I am looking for the biaxial strain in the (0001) plane at which the band gap of YGa2InO6 (P-3m1) comes to 2.90 eV (within 0.02 eV), using LAK in VASP. I did not relax the structures in this step. They come from an earlier relaxation with PBEsol. My runs are restricted to -3, -1.5, 0, +1.5 and +3 %.

At 0 % I get 2.77 eV. The value is too low so far. With only one point the direction is unknown, so next I calculated at -1.5 % and got 2.89 eV. This meets the target within the tolerance, so I concluded the search after two runs.